Searching crystals of space group C2/m for a target band gap

The question is which of 11 crystals of space group C2/m has a band gap of 0.450 eV, within 0.060 eV. The band gap is calculated with LDA in PySCF 2.15.1, one candidate at a time. Before these calculations, all structures had been relaxed with PBE+D3(BJ). Below is the mean atomic mass of each candidate, known before the search.

```json
[
  {"candidate": "PtSnS4", "mean atomic mass (u)": 73.7},
  {"candidate": "BiSbS3", "mean atomic mass (u)": 85.4},
  {"candidate": "InAgCl4", "mean atomic mass (u)": 60.7},
  {"candidate": "Sb4As3Br3", "mean atomic mass (u)": 95.2},
  {"candidate": "HfTaSe4", "mean atomic mass (u)": 112.6},
  {"candidate": "As2Se3", "mean atomic mass (u)": 77.4},
  {"candidate": "AlAgCl4", "mean atomic mass (u)": 46.1},
  {"candidate": "BiI", "mean atomic mass (u)": 167.9},
  {"candidate": "CdPTe3", "mean atomic mass (u)": 105.2},
  {"candidate": "AlAuCl4", "mean atomic mass (u)": 61.0},
  {"candidate": "Bi4Te3S3", "mean atomic mass (u)": 131.5}
]
```

Among crystals of space group C2/m, a higher mean atomic mass usually goes with a smaller band gap. The search uses this to pick the next candidate. The first candidate is CdPTe3. Its band gap comes out as 0.180 eV. This is too low. So a crystal with a lower mean atomic mass is next: Sb4As3Br3, with 95.2 u. It gives 0.000 eV. This goes against the rule of thumb. Sb4As3Br3 moved the result away from the target. Factors other than the mean atomic mass play a part. Since the value is too low, a lower mean atomic mass is looked for. PtSnS4 (73.7 u) is chosen and gives 0.484 eV. This crystal meets the target. No further candidates were checked.